## Searching crystals that contain manganese for a target band gap

The task is to find which of 10 crystals that contain manganese has a band gap of 1.3 eV, to within 0.1 eV. We work through the candidates one by one. The calculations use PBEsol in VASP. For each candidate, the mean nearest-neighbour distance is already known from earlier calculations. The table shows these values.

```
candidate,mean nearest-neighbour distance (Å)
La2Ti3MnO10 (I-4m2),1.975
LiMnPO4 (Pnma),1.708
CsRbMnH6 (F-43m),1.968
MnGa2Si (Heusler),2.705
MnZn4 (Im-3m),2.445
MnPdTe2 (P-3m1),2.768
MnFeCoNi5 (Pmm2),2.448
HfTiMn2O6 (R3),1.981
Th2MnN3 (Immm),2.124
MnSe (R-3m),2.649
```

Among crystals that contain manganese, a larger mean nearest-neighbour distance mostly goes with a smaller band gap. This is known from earlier results. It guided my choice.

Our first candidate is MnPdTe2, with a calculated band gap of 0.0 eV.

The result is below the target. The next candidate should have a smaller mean nearest-neighbour distance. We choose Th2MnN3, at 2.124 Å. It gives 0.0 eV.

The value is too low, so the next crystal needs a smaller mean nearest-neighbour distance. We try LiMnPO4 (1.708 Å) and get 2.0 eV.

A straight line through the last two results puts the target at a mean nearest-neighbour distance of about 1.854 Å. Of the crystals left, CsRbMnH6 comes closest, at 1.968 Å. It gives 2.3 eV.

For CsRbMnH6, the result went the wrong way. The rule of thumb does not hold here. The mean nearest-neighbour distance alone does not decide the result. The search goes on. Since the result is too high, we look for a larger mean nearest-neighbour distance. HfTiMn2O6 has 1.981 Å. Its result is 1.3 eV.

It meets the target within the tolerance. The search needed five runs to find this crystal.